I want to know at which shear strain between [001] and [010] the minimum direct gap of Al4Ga4P7N (Cm) reaches 0.225 eV, within 0.005 eV. I answer this with LDA calculations in CP2K 2026.2. The available runs cover 0, +1.2, +2.4 and +3.6 % and nothing in between.

Starting at +3.6 %, I obtain 0.152 eV.

My first run used a setting at one end of the available range, and the value came out too low. That left only the settings on one side. I ran +2.4 % next, and it gave 0.182 eV.

From a straight line through the last two runs I expect the target near +0.7 %, so I go to +1.2 %, the closest available. The result is 0.213 eV.

That moved toward the target without reaching it. Next is 0 %, further on, which gives 0.236 eV.

The search ends without a match. The target, 0.225 eV, falls between the results for the neighbouring settings 0 % and +1.2 %, and neither of them is close enough. I list 0 % as the nearest, with 0.236 eV. Interpolating linearly between the two, I would expect the target at about +0.6 %.